Which of 10 crystals that contain aluminium has a density of 5.60 g/cm³, within 0.20 g/cm³? The density is calculated with PET-OMAD-S in UPET 0.3.1, one candidate at a time. Candidates, with their mean atomic mass as already known:

<table>
<tr><th>candidate</th><th>structure</th><th>mean atomic mass (u)</th></tr>
<tr><td>Al2Sn</td><td>P6_222</td><td>58</td></tr>
<tr><td>ScAlIn2N4</td><td>Pm</td><td>45</td></tr>
<tr><td>YScAl2N4</td><td>R-3m</td><td>30</td></tr>
<tr><td>Y3Al3Ga2N8</td><td>Cm</td><td>37</td></tr>
<tr><td>AlRu2Si</td><td>P4/mmm</td><td>64</td></tr>
<tr><td>AlGaIn2S6</td><td>R3</td><td>52</td></tr>
<tr><td>Sc4AlN5</td><td>I4/mmm</td><td>28</td></tr>
<tr><td>Ta3Al5</td><td>P4/mmm</td><td>85</td></tr>
<tr><td>TiAlCu2</td><td>P4mm</td><td>50</td></tr>
<tr><td>AlWO4</td><td>Cmmm</td><td>46</td></tr>
</table>

For crystals that contain aluminium, earlier results link a higher mean atomic mass to a higher density in most cases. Candidates are chosen with this in mind.

First, AlRu2Si is calculated. Result: 8.49 g/cm³.

This is too high, so the next candidate has a lower mean atomic mass: Y3Al3Ga2N8, with 37 u. It gives 5.70 g/cm³.

With this result inside the tolerance, the crystal is identified and the search is complete after two runs.